The question here: at what biaxial strain in the (0001) plane does the volume per atom of TiSnSe4 (P3m1) reach 23.32 Å³, within 0.06 Å³? We answer it with PBE+D3(BJ) calculations in GPAW. In this set of calculations, runs are possible at -1, 0, +1 and +2 % and nowhere in between.

We start at 0 % and get 23.44 Å³.

The current value is too high. From physics, stretching a crystal usually gives it more volume, so the search moves on to -1 %. The result is 23.13 Å³. There is no setting that meets the target. It lies between the results for -1 % and 0 %, and neither is close enough. We keep 0 % as the closest, with 23.44 Å³, and note that a linear interpolation gives about -0.4 % for 23.32 Å³.